We seek the biaxial strain in the (0001) plane at which Se (P3_121) has an in-plane stress of 0.485 GPa, to within 0.090 GPa. The in-plane stress is calculated with PET-OMat-S+D3(BJ) using UPET. Consider only -3, -1.5, +1.5 and +3 %, since runs at any other setting are not possible here.

A first calculation at +3 % gives 0.844 GPa. With the value too high, the next setting is chosen on the side indicated by the fact that more stretching needs more tensile stress. This is -1.5 %, and the result is -0.478 GPa.

A linear estimate based on the last two runs gives about +1.8 %. At +1.5 %, the nearest available setting, the result is 0.432 GPa. The value is accepted. In total, three runs were made.

For reference, every run is collected in the following table, in order of execution.

| strain (%) | in-plane stress (GPa) |
|---|---|
| 3 | 0.844 |
| -1.5 | -0.478 |
| 1.5 | 0.432 |